Finding the strain along [001] under uniaxial stress that gives Cu2ZnSnS4 (I-42m) a wanted transverse strain

For Cu2ZnSnS4 (I-42m), we search for the strain along [001] under uniaxial stress that yields a transverse strain of 0.6 %, allowing a deviation of 0.1 %. Each trial is a calculation with LDA in SIESTA. The calculations, however, can only be carried out at -1.6, -0.8, +0.8 and +1.6 %, and at no other settings.

Starting at +0.8 %, we obtain -0.3 %.
The result up to this point is too low. It is known that a crystal that is stretched in one direction usually shrinks across it, so the setting has to be shifted accordingly, and with -1.6 % the calculation gives 0.6 %.
Since this is within the tolerance, no further runs are needed, and the search ends after two runs.